### On the choice of biaxial strain in the (0001) plane for a specified maximum zone-centre phonon frequency without LO shift in NbN (WC type)

This section determines, by calculation with PBE in VASP 6.6.1, the biaxial strain in the (0001) plane that gives NbN (WC type) a maximum zone-centre phonon frequency without LO shift of 509.82 cm⁻¹ to within 0.90 cm⁻¹. At settings other than -0.5, 0, +0.5 and +1 %, no runs could be done.

The calculation at 0 % serves as a starting point and gives 520.88 cm⁻¹. As the value is too high and its dependence on the setting is not yet known, a second calculation is performed at +0.5 %. It yields 515.18 cm⁻¹. A linear estimate from the last two results places the target near +0.97 %. The run is made at +1 %, the closest available setting, and yields 509.32 cm⁻¹. Since this value satisfies the tolerance, the search terminates after three runs.

All runs of this section are collected in the following table in chronological order.

| strain (%) | max. phonon at Γ, no LO shift (cm⁻¹) |
|---|---|
| 0 | 520.88 |
| 0.5 | 515.18 |
| 1 | 509.32 |